The task is to find the biaxial strain in the (111) plane at which the maximum zone-centre phonon frequency without LO shift of Mg2OsH6 (Fm-3m) reaches 2097.24 cm⁻¹, within 2.00 cm⁻¹. This is answered by calculations with PBEsol in VASP 6.6.1. Calculations can be carried out only at the following settings: -1.5, 0, +1.5 and +3 %.

A first run is made at +3 %. It gives 2070.95 cm⁻¹.

The first run, at the extreme setting, gave a value that was too low, which leaves only one direction open. The run at 0 % comes next and yields 2096.63 cm⁻¹. The result agrees with the target of 2097.24 cm⁻¹ within the tolerance, so the search is complete after two runs.